### Screening crystals that contain lithium for a target Young's modulus

This study searches among 9 crystals that contain lithium for one with a Young's modulus of 45.14 GPa, to within 6.00 GPa, calculating candidates one by one with MACE-MPA-0 in MACE.

The mean nearest-neighbour distance of each candidate is already known from earlier calculations and is listed in the table below.

\begin{tabular}{lrr}
\hline
candidate & structure & mean nearest-neighbour distance (Å) \\
\hline
Li4HgP2 & R-3m & 2.51 \\
LiTi2Ag & P4mm & 2.75 \\
Na3LiBr4 & P-43m & 2.70 \\
LiAu2N & P4/mmm & 2.07 \\
CsLiNb2O6 & P4/mmm & 2.20 \\
NaLi5MnCl8 & Immm & 2.58 \\
Li5MoAs2N & P4/mmm & 2.23 \\
Li2CeP2 & P4/nmm & 2.50 \\
NaLiTa2O6 & Pmm2 & 2.01 \\
\hline
\end{tabular}

The search is guided by a trend seen in earlier results for crystals that contain lithium, where a larger mean nearest-neighbour distance mostly comes with a lower Young's modulus.

Starting with CsLiNb2O6, we obtain 224.35 GPa. To bring the value down toward the target, we move to a larger mean nearest-neighbour distance with Na3LiBr4, whose mean nearest-neighbour distance is 2.70 Å. Its result is 6.16 GPa. A straight line through the last two results puts the target at a mean nearest-neighbour distance of about 2.61 Å. Of the crystals left, NaLi5MnCl8 comes nearest (2.58 Å), and it gives 41.87 GPa. The value of 41.87 GPa for NaLi5MnCl8 satisfies the target of 45.14 GPa, and the search is complete after three runs.